The task is to find which of 14 crystals of space group P3m1 has an effective hole mass of 0.29 mₑ, within 0.02 mₑ. The effective hole mass is calculated for one candidate at a time with r2SCAN in the unnamed code. The table below collects the minimum direct gap of all candidates, as obtained in earlier calculations.

```
candidate      minimum direct gap (eV)
Zn3HgSeS3                         1.26
Al6SbAs5                          1.31
Sr4AlGa3Si4H4                     1.26
ZrZnN2                            3.10
Al3Ga3Sb5As                       0.40
MgHgS2                            1.16
YGaBN3                            2.10
In3BN4                            0.39
Zn3CdSe2S2                        1.83
Zn3CdS4                           2.09
AlGaBAs3                          0.53
Zn2TeSe                           1.01
Pb4TeSe2S                         1.36
YAlN2                             3.04
```

In crystals of space group P3m1, the effective hole mass is mostly larger when the minimum direct gap is larger, as earlier results show. The search uses this trend to pick candidates.

The first candidate is Zn3HgSeS3, with an effective hole mass of 0.41 mₑ. The result is too high, so the next candidate has a smaller minimum direct gap: Zn2TeSe, with 1.01 eV. It gives 0.28 mₑ. The value meets the target 0.29 mₑ within the tolerance, so this crystal is the result of the search.